**Search among crystals of space group C222_1 for a specified value of the band gap**

A band gap of 4.98 eV, within 0.20 eV, is sought among 8 crystals of space group C222_1. For this purpose, the candidates are calculated individually with VASP at the HSE06 level. The geometries were not relaxed in these calculations but had been optimized earlier with PBE. Known values of the mean atomic mass are collected for every candidate in the table below.

\begin{tabular}{lr}
\hline
candidate & mean atomic mass (u) \\
\hline
Li2AlGaO4 & 22 \\
In3AsP2 & 80 \\
BaTiO3 & 47 \\
Li2GaInO4 & 33 \\
SiCO4 & 17 \\
Al3As2P & 44 \\
SiO2 & 20 \\
SnSiO4 & 35 \\
\hline
\end{tabular}

Candidates were chosen with reference to earlier results for crystals of space group C222_1, which show that a higher mean atomic mass mostly goes with a smaller band gap.

Starting with Al3As2P, a value of 2.17 eV is obtained. A crystal with a lower mean atomic mass is required because the result lies below the target. Li2AlGaO4, with a mean atomic mass of 22 u, is calculated next and gives 5.56 eV. Since the value is too high, the search moves to a higher mean atomic mass. For Li2GaInO4, with 33 u, 3.87 eV is obtained. A mean atomic mass between 22 u and 33 u is indicated by the search rule together with the results obtained so far. Since no untried candidate has a mean atomic mass within these bounds, no further calculations were carried out. The closest result, 5.56 eV, was obtained for Li2AlGaO4.